# Band gap of MgGeO3 (Pnma) as a function of strain along [001] under uniaxial stress

PBEsol calculations in GPAW locate the strain along [001] under uniaxial stress that gives MgGeO3 (Pnma) a band gap of 3.17 eV, within 0.02 eV. We can run calculations only at -3, -1.5, 0, +1.5 and +3 %.

The search begins at 0 %, which gives 3.08 eV. Too low. Since one point does not fix the direction, a second run at -1.5 % follows and yields 3.18 eV. That meets the target of 3.17 eV within the tolerance, and the search stops.